Target: a band gap of 0.905 eV, within 0.100 eV, among 10 crystals that contain nitrogen. Candidates are computed one by one using r2SCAN in VASP. Below are the mean nearest-neighbour distances of the candidates, as found in earlier calculations.

| candidate | mean nearest-neighbour distance (Å) |
|---|---|
| Ga3PN2 (R3) | 2.03 |
| ScAl3B4N8 (Pm) | 1.64 |
| ZnAlNO (Pmc2_1) | 1.86 |
| ZrHfTi2N4 (Cmmm) | 2.20 |
| AlGa4As3N2 (R3m) | 2.17 |
| Zr5HfN6 (P-6m2) | 2.28 |
| VWCN (P3m1) | 2.09 |
| LaN (rock salt) | 2.65 |
| RuMoCN (P6_3mc) | 2.05 |
| AlInBN3 (P3m1) | 1.76 |

Following earlier results for crystals that contain nitrogen, in which a larger mean nearest-neighbour distance mostly came with a smaller band gap, the choice is made accordingly.

Starting with Zr5HfN6, the band gap comes out as 0.000 eV. Since the value is too low, we pick Ga3PN2 with its smaller mean nearest-neighbour distance (2.03 Å) and obtain 0.493 eV. A straight line through the last two results puts the target at a mean nearest-neighbour distance of about 1.82 Å. Closest among those left is ZnAlNO (1.86 Å), which gives 2.496 eV. After three runs, the search stops without a find. Going by the results and the search rule, the mean nearest-neighbour distance should be between 1.86 Å and 2.03 Å, and none of the remaining candidates has a value in that range. The closest was Ga3PN2, with 0.493 eV.